Search over pressure for GaAlN2 (Pmn2_1). Goal: lattice parameter a = 3.1460 Å within 0.0010 Å. Runs: PBEsol, VASP. Runs are available only at 0, 2, 4 and 6 GPa.

Start at 4 GPa. Result: 3.1265 Å.

0 GPa was chosen next because pressure usually shortens the lattice parameters and the value so far is too low. It gives 3.1464 Å.

This is within the tolerance around the target of 3.1460 Å, so the search ends here after two runs.